**Finding the strain along [010] under uniaxial stress that gives TaNbW2 (P2/m) the wanted density**

Our question is this: which strain along [010] under uniaxial stress brings the density of TaNbW2 (P2/m) to 15.54 g/cm³, to within 0.02 g/cm³? To find out, we run calculations with MACE-MPA-0 in MACE. One practical point before we go on: calculations can be done only at -3, -1.5, 0, +1.5 and +3 %.

At 0 %, the first calculation gives 15.67 g/cm³. The current result is too high. We can use what we know, namely that stretching a crystal usually lowers its density, to pick +3 % as the next setting. It gives 15.50 g/cm³.

The target lies between the results at 0 % and +3 %, so the next run is at +1.5 %, which lies between them. It gives 15.59 g/cm³. No setting hits the target of 15.54 g/cm³. It falls between the results for +1.5 % and +3 %, which sit next to each other, yet both miss by more than the tolerance. The nearest result comes from +3 %: 15.50 g/cm³. Drawing a straight line between the two gives an estimate of about +2.3 %.